The goal is to find, among 10 crystals that contain aluminium, a crystal whose band gap is 0.777 eV to within 0.030 eV. The band gap was computed with PBEsol+D3 in GPAW, candidate by candidate. For the geometries, I used structures that had already been relaxed with HSE06, a different method. Known mean atomic mass for all candidates:

```
candidate,structure,mean atomic mass (u)
Al4GaAsP4,Cm,37.6
Al4InSb4P,I-4,74.1
AlCuTe2,I-42d,86.4
Al3GaP4,Amm2,34.3
AlGa3Ag4Te8,C2,105.5
Ba2Al3GaO8,P3,39.5
Al3Ga3Sb2As3P,Cm,65.8
Al5Sb3Te3,Pmm2,80.3
Al3InP4,Amm2,40.0
AlGa3Ag4S8,C2,57.8
```

What helps here is that, in earlier results for crystals that contain aluminium, a higher mean atomic mass has mostly come with a smaller band gap. So the mean atomic mass can guide which one to check.

First up: Ba2Al3GaO8, with a band gap of 3.737 eV. That's above the target. Next is AlGa3Ag4Te8, whose mean atomic mass is higher at 105.5 u, and it gives 0.408 eV. That's too low, so next is a crystal with a lower mean atomic mass: Al5Sb3Te3, at 80.3 u. It gives 0.756 eV. This one meets the target of 0.777 eV, so the search ends here after three runs.